**KOs2S6 (Fd-3m) and its mean nearest-neighbour distance: a scan of pressure**

At which pressure does the mean nearest-neighbour distance of KOs2S6 (Fd-3m) come to 2.441 Å, within 0.004 Å? Calculations with PET-OMat-S, run in UPET, are used to find out. Runs can be carried out at 0, 2, 4 and 8 GPa, and nowhere in between.

A first run at 0 GPa yields 2.478 Å.

At this stage the result is too high. It is known that pressure usually brings the atoms closer together, so the search moved to 4 GPa, which gave 2.440 Å.

This meets the target within the tolerance, so the search is complete after two runs.

By interpolation, a value of exactly 2.441 Å corresponds to about 3.89 GPa.